Task: find which of 13 crystals of space group P-6m2 has a density of 4.21 g/cm³, within 0.40 g/cm³. The density is calculated for one candidate at a time, with SevenNet-l3i5 in SevenNet 0.13.0. For every candidate, the mean atomic mass is known in advance. It is given below.

```
candidate	mean atomic mass (u)
Mn2CoIrGe2	84.38
BaSrV2S6	51.92
Cu3SeS2	55.62
YGaRu3Bi	111.80
Ni4Si3Ge3	53.69
InNi2Ag3	92.64
MgHfIn2O6	52.84
FeCo4Ni3	58.46
PdPt5	180.30
Na2TaZnO4	44.54
Mg3CdS4	39.20
InAgAu2	154.16
Cs6IClO2	99.18
```

Guide for the choice: among crystals of space group P-6m2, a higher mean atomic mass has mostly come with a higher density in earlier results.

First candidate: Mg3CdS4. Its density is 2.92 g/cm³. Too low. Next is a crystal with a higher mean atomic mass: BaSrV2S6, at 51.92 u. It gives 3.95 g/cm³. This crystal fits the target 4.21 g/cm³. The search ends here, after two runs.